**Screening crystals that contain aluminium by effective hole mass**

This search asks which of 10 crystals that contain aluminium has an effective hole mass of 0.7 mₑ, within 0.1 mₑ. We calculate the effective hole mass with PBE in VASP, one candidate at a time. The table below shows the band gap of each candidate, as found in earlier calculations.

```
candidate,band gap (eV)
LuYAl2O6 (Pmma),4.5
Al2AsP (C2),1.4
LuAlGaN3 (Imm2),1.7
ScAl4Ga3N8 (R-3m),1.8
AlGaH6 (Imma),1.1
Al5GaAs3P3 (Pmm2),1.3
Al2Ag2TeSe3 (C2),1.0
AlGa7SbP7 (Cm),0.3
Al8In2SbAs4P5 (Cm),0.8
Sc6AlGaN8 (Pmm2),0.5
```

The search draws on a trend from earlier results: crystals that contain aluminium with a larger band gap mostly have a larger effective hole mass.

First, we calculate Al5GaAs3P3 and obtain 0.3 mₑ.

To raise the value, the next candidate is LuYAl2O6, with a larger band gap of 4.5 eV. It gives 1.0 mₑ.

That is too high, so the next candidate has a smaller band gap: ScAl4Ga3N8, at 1.8 eV. It gives 0.7 mₑ.

This is the crystal the search looks for, so the search stops.